Using VASP and optB86b-vdW, the formation energy of 10 crystals of space group P-6m2 that contain nitrogen is calculated one candidate at a time until a value of 0.63 eV/atom within 0.08 eV/atom is found. The table below lists the volume per atom of each candidate, taken from earlier calculations.

\begin{tabular}{lr}
\hline
candidate & volume per atom (Å³) \\
\hline
ZnSiN2 & 11.694 \\
NbVN2 & 9.594 \\
BSbN2 & 12.162 \\
ZnSnN2 & 15.042 \\
TaVN2 & 9.648 \\
VMoN2 & 9.270 \\
ScBN2 & 10.943 \\
ZrHfN2 & 11.765 \\
Zr5C2N3 & 12.745 \\
ZnGeN2 & 13.239 \\
\hline
\end{tabular}

A trend is known from earlier results for crystals of space group P-6m2 that contain nitrogen: a larger volume per atom mostly goes with a higher formation energy. It is applied here to guide the choice.

The search starts with VMoN2, which gives -0.86 eV/atom.

As the last value lies below the target, ZrHfN2, with a larger volume per atom of 11.765 Å³, follows. It yields -1.95 eV/atom.

Contrary to the rule of thumb, the value for ZrHfN2 lies further from the target. The volume per atom is therefore not the only factor, and the search goes on. With the result too low, ZnSnN2 is calculated next, as its volume per atom of 15.042 Å³ is larger. The value obtained is 0.64 eV/atom.

The target of 0.63 eV/atom is met, so this is the crystal that was looked for.